Pressure and the band gap of W3MoSe8 (P-6m2)

The question addressed here is at which pressure the band gap of W3MoSe8 (P-6m2) comes to 0.701 eV within 0.020 eV. Calculations with PBE+D3(BJ) in VASP provide the answer. Runs can be carried out at 0, 2, 4 and 8 GPa, and at no other setting.

The first run, at 0 GPa, gives 0.804 eV. The value from the first run, made at the end of the available range, is too high. The search accordingly moves to the settings that remain on one side, beginning with 4 GPa, which gives 0.606 eV. A linear estimate from the last two results places the target near 2.1 GPa. The closest setting available, 2 GPa, yields 0.693 eV. This value lies within the tolerance of the target, so the search stops here.